The task is to find, among 11 films that contain antimony, a crystal whose ionisation energy is 5.583 eV to within 0.030 eV. Candidates are computed one by one with HSE06+D3(BJ) in VASP. Structural relaxation was carried out earlier with PBE and not repeated for these calculations. The band gap of each candidate is known from earlier calculations and is listed below.

```
candidate          crystal structure    film  band gap (eV)
GaIn2Sb2As(100)                 Imm2   8.9 Å            1.4
AlGaBiSb(11-20)                  R3m   9.0 Å            1.1
AlGa2SbAs2(11-20)               P3m1   8.3 Å            1.5
GaAgSbCl(11-20)                  R3m   4.4 Å            2.8
BaMg2Sb2(10-11)                P-3m1  14.9 Å            1.3
GaInSb2(11-20)                  P3m1   9.1 Å            1.5
Al3SbAsP(11-20)                 P3m1   6.2 Å            0.7
Na6BiSb(11-20)                 P-6m2  13.6 Å            0.4
Sb4Te3S3(010)                   C2/m   8.2 Å            1.9
Ga3SbAs2(010)                   Imm2  12.5 Å            1.2
InSb(110)                zinc blende   9.3 Å            1.3
```

The choice is guided by what earlier results show for films that contain antimony, namely that a larger band gap mostly comes with a higher ionisation energy. The first candidate is BaMg2Sb2(10-11), with an ionisation energy of 4.960 eV. That is too low, so next we take a crystal with a larger band gap: Sb4Te3S3(010), whose band gap is 1.9 eV. It gives 5.579 eV. That matches 5.583 eV within the tolerance, so this crystal is the one sought, found after two runs.